# Finding a target minimum direct gap among crystals that contain cadmium

We search 11 crystals that contain cadmium for a minimum direct gap of 1.212 eV, within 0.080 eV. Each candidate is calculated in turn with PBE in FLEUR MaX-R8.1. All structures were first relaxed with PBE+D3(BJ). The calculations here used those structures. The mean atomic mass of each candidate is already known. The table lists it.

| candidate | mean atomic mass (u) |
|---|---|
| CdCl2 (CdI2 type) | 61.10 |
| CdI2 (P-3m1) | 122.07 |
| CdHgBr4 (P-4m2) | 105.44 |
| CdCl2 (P-4m2) | 61.10 |
| CdCl2 (fluorite) | 61.10 |
| CdHgI4 (C2/m) | 136.77 |
| CdCl2 (R-3m) | 61.10 |
| ZnCdCl4 (P2/m) | 53.27 |
| CdI2 (P3m1) | 122.07 |
| CdHgCl4 (C2/m) | 75.80 |
| CaMgCd2Cl8 (P2/m) | 47.73 |

Earlier results for crystals that contain cadmium show that those with a higher mean atomic mass mostly have a smaller minimum direct gap. This guides the choice of candidate. The search begins with CdI2 (P3m1), which gives a minimum direct gap of 2.438 eV. Since the result is too high, CdHgI4 comes next. Its mean atomic mass of 136.77 u is higher. The calculation gives 1.222 eV. This crystal meets the target of 1.212 eV. No more candidates need testing.